Tuning the volume per atom of SiSe2 (P3_121) through the biaxial strain in the (0001) plane

The task is to find the biaxial strain in the (0001) plane at which SiSe2 (P3_121) has a volume per atom of 24.680 Å³, to within 0.040 Å³, using calculations with PBEsol in GPAW. Keep in mind that runs are available only at -1, -0.5, 0, +0.5 and +1 %, so the answer has to be one of these values.

Our first run is at +1 %, and it comes out at 25.102 Å³. Since the value is too high and stretching a crystal usually gives it more volume, there is no need to test settings on the other side. The next run, at +0.5 %, produces 24.880 Å³. If we draw a straight line through the two most recent results, it meets the target near +0.05 %. We therefore run at 0 %, the closest setting we can use, and get 24.657 Å³. The result is within the accepted tolerance, so we can stop.